Which biaxial strain in the (0001) plane gives MnFeCo3Ni3 (R-3m) a net spin moment per atom of 1.397 μB, within 0.004 μB? Calculations with PBEsol, carried out in GPAW 26.7.0, settle this. Runs can be carried out at -1.5, -0.75, 0, +0.75 and +1.5 %, and at no other setting.

Starting at −1.5 %, the calculation returns 1.337 μB. The opening run, at an outermost setting, returned a value below the target. All remaining candidates lie on one side of it. The search continues with −0.75 %, which gives 1.360 μB. A linear estimate from the last two results points to about +0.46 %. The closest setting that can be used is +0.75 %. It yields 1.405 μB. Since the target falls between the values at −0.75 % and +0.75 %, the next setting is 0 %. The result is 1.383 μB. The search ends without a setting inside the tolerance. The target of 1.397 μB falls between the results for the adjacent settings 0 % and +0.75 %. The better of these is +0.75 %, which gives 1.405 μB. Interpolating linearly between them gives roughly +0.48 %.